The question here is which of 8 sheets that contain sulfur has an effective hole mass of 2.493 mₑ, to within 0.040 mₑ. We calculate the effective hole mass for one candidate at a time with PBE in CP2K. For the structures, we used geometries relaxed with r2SCAN+D3(BJ). Earlier calculations give the following minimum direct gaps for the candidates.

```
candidate          form  minimum direct gap (eV)
WMoS4      single layer                      1.8
W3SeS5         2 layers                      1.5
W2MoS6         2 layers                      1.2
WMoSe2S2   single layer                      1.6
Hf2TiS6        2 layers                      0.6
HfSeS          2 layers                      1.0
PtSn2Se5S  single layer                      1.6
WMo2Se3S3      2 layers                      1.3
```

For sheets that contain sulfur, previous results suggest that the effective hole mass is usually larger when the minimum direct gap is larger. This steers the search.

A first calculation, for Hf2TiS6, yields an effective hole mass of 0.221 mₑ. The value falls short of the target, which points to a larger minimum direct gap. The next candidate is WMoS4, with 1.8 eV, giving 2.466 mₑ. This is the crystal we were looking for, so the search ends here.